### How to pick, from crystals that contain lithium, a crystal with a chosen formation energy

We want to find, among 12 crystals that contain lithium, a crystal with a formation energy of -1.932 eV/atom, allowing 0.080 eV/atom either way. The formation energy is calculated for one candidate after another with PBE in VASP. Here is the volume per atom for each candidate, as found in earlier calculations.

```json
[
  {"candidate": "Li2Ga2SiGe3O12 (P1)", "volume per atom (Å³)": 11.31},
  {"candidate": "Li3NbV3O8 (R-3m)", "volume per atom (Å³)": 10.11},
  {"candidate": "LiLaZrHfO6 (I-4)", "volume per atom (Å³)": 13.44},
  {"candidate": "NaLiPdH4 (I-4m2)", "volume per atom (Å³)": 11.61},
  {"candidate": "Li2F (CdI2 type)", "volume per atom (Å³)": 12.16},
  {"candidate": "Li3SbO4 (Pmn2_1)", "volume per atom (Å³)": 11.81},
  {"candidate": "Li2MgCd (Heusler)", "volume per atom (Å³)": 18.74},
  {"candidate": "LiSbS2 (P4/mmm)", "volume per atom (Å³)": 20.18},
  {"candidate": "Li2InTl (F-43m)", "volume per atom (Å³)": 21.60},
  {"candidate": "Li2InN (Cmcm)", "volume per atom (Å³)": 13.63},
  {"candidate": "LiInO (P4/mmm)", "volume per atom (Å³)": 13.84},
  {"candidate": "Li4NbBi2SbO12 (Imm2)", "volume per atom (Å³)": 15.51}
]
```

A useful pattern from earlier results: among crystals that contain lithium, a larger volume per atom mostly comes with a higher formation energy. We will use this as a guide. The first candidate is Li3NbV3O8, and its formation energy comes out as -2.257 eV/atom. Too low. The next candidate should have a larger volume per atom, so we take NaLiPdH4, at 11.61 Å³, and get -0.256 eV/atom. From a linear estimate through the last two points, the target lay near a volume per atom of 10.35 Å³. The nearest candidate left was Li2Ga2SiGe3O12, with 11.31 Å³. Its result was -1.950 eV/atom. This is within the tolerance of the target, so this crystal is the one we were looking for.